The question here is at which share of Sn replaced by Ge the lattice parameter c of SnPbP2 (P3m1) reaches 8.6313 Å, within 0.0080 Å. We answer it with PBE+D3(BJ) calculations in VASP. The available settings are 0, 33.3, 66.7 and 100 %, and no others can be run.

The first run, at 66.7 %, gives 8.5827 Å. The value is too low, but one run does not show the direction. We try 100 % next and get 8.5368 Å.

A straight line through the last two runs reaches the target at about 31 %. The nearest available setting is 33.3 %, which gives 8.6368 Å. The target of 8.6313 Å is met within the tolerance, and the search ends here.